Calculations with PET-MAD-S 1.6 in UPET determine the biaxial strain in the (100) plane at which the mean nearest-neighbour distance of GePb2C (Cm) comes to 2.4252 Å, within 0.0010 Å. The available settings are limited to -3, -2, -1 and 0 %.

The run at 0 % comes first and gives 2.4370 Å. So far the value was too high. The next setting, -2 %, lies on the side indicated by the fact that stretching a crystal usually moves its atoms apart. Its result was 2.4274 Å. Since the target was not yet reached, the search goes further to -3 %, which gives 2.4224 Å. The search ends without a match. The target of 2.4252 Å lies between the results for -3 % and -2 %, which are adjacent settings. Neither is within the tolerance. The nearer one is -2 %, with 2.4274 Å, and linear interpolation puts the target at about -2.4 %.